**Finding the biaxial strain in the (001) plane that gives In2O3 (Pbca) a chosen band gap**

Using Quantum ESPRESSO with PBE, we search for the biaxial strain in the (001) plane at which In2O3 (Pbca) reaches a band gap of 0.99 eV, within 0.01 eV. Calculations are available only at the following settings: -3, -1.5, 0, +1.5 and +3 %.

Our starting point is 0 %, which gives 0.88 eV.
The value is too low. Since one run cannot tell us in which direction to move, we try a second setting, -1.5 %, and obtain 0.96 eV.
We are closer now, though not yet there, so we go on in the same direction to -3 %. This gives 0.99 eV.
This is within the tolerance of the target, so the search ends here.

To summarize, the table that follows gives each run in turn, in the order in which they were made.

| strain (%) | band gap (eV) |
|---|---|
| 0 | 0.88 |
| -1.5 | 0.96 |
| -3 | 0.99 |